Target: band gap of AlGa7P8 (P3m1) equal to 2.07 eV (tolerance 0.01 eV). Varied: biaxial strain in the (0001) plane. Method: HSE06@PBE, GPAW. Crystal structures were relaxed with PBEsol before these calculations. Runs exist for -3, -2, -1 and 0 % only. Other settings are not covered.

The search starts at 0 %, which gives 2.14 eV.

Result of the first run, at an extreme setting: too high. Settings on one side are therefore excluded, and -2 % is run next. It gives 1.99 eV.

A straight line through the last two runs reaches the target at about -0.9 %. The nearest available setting is -1 %, which gives 2.07 eV.

The result matches 2.07 eV within the tolerance. The search ends after three runs.